**Picking one of the crystals of space group P6_3mc by its effective electron mass**

We search 8 crystals of space group P6_3mc for an effective electron mass of 0.492 mₑ, allowing 0.020 mₑ either way. One candidate at a time, the effective electron mass is calculated with LDA in VASP. The structures used here come from an earlier relaxation with r2SCAN.

Earlier calculations give us a starting point: the minimum direct gap of each candidate, shown in the table below.

```json
[
  {"candidate": "CaInAsO", "minimum direct gap (eV)": 0.7},
  {"candidate": "TiSiO4", "minimum direct gap (eV)": 4.0},
  {"candidate": "CaAlAsO", "minimum direct gap (eV)": 2.2},
  {"candidate": "SiGeO4", "minimum direct gap (eV)": 4.3},
  {"candidate": "HfSiO4", "minimum direct gap (eV)": 4.7},
  {"candidate": "TiSiC2", "minimum direct gap (eV)": 1.1},
  {"candidate": "CaGaAsO", "minimum direct gap (eV)": 1.5},
  {"candidate": "SnSiO4", "minimum direct gap (eV)": 3.0}
]
```

Among crystals of space group P6_3mc, a larger minimum direct gap usually goes with a larger effective electron mass, according to earlier results. This helps us decide which candidate to try next. First up is CaAlAsO. Its effective electron mass is 0.312 mₑ. The value lies below the target, so we turn to SnSiO4, whose minimum direct gap of 3.0 eV is larger. It comes out at 0.498 mₑ. This is the crystal that meets the target, found after two runs.